Target: volume per atom of 15.144 Å³, tolerance 1.000 Å³. Candidates: 9 crystals that contain lead. Method: PET-OMat-S. Program: UPET. Calculations are made one candidate at a time. The mean atomic mass of each candidate is already known and is listed below.

```
candidate,structure,mean atomic mass (u)
CrPbO2,P4/mmm,72.8
Pb4Se5S3,Cm,110.0
Sc2SnPbO6,P4/mmm,51.2
Ge3Pb,P6_3mc,106.3
Ba3Mn4PbO12,P-3m1,51.5
Sn2Pb2TeSe2S,Pmmm,121.2
Cs2SnPbI3Cl3,Pmmm,107.9
V6GaPb,Pm-3,72.8
HgPbTeSe,P3m1,153.6
```

Selection rule, valid for crystals that contain lead: a higher mean atomic mass mostly indicates a larger volume per atom, according to earlier results.

Starting with HgPbTeSe, the calculation yields a volume per atom of 39.267 Å³.

Above target. Selecting a lower mean atomic mass: CrPbO2, mean atomic mass 72.8 u, result 14.991 Å³.

This crystal is the one sought, and the search ends.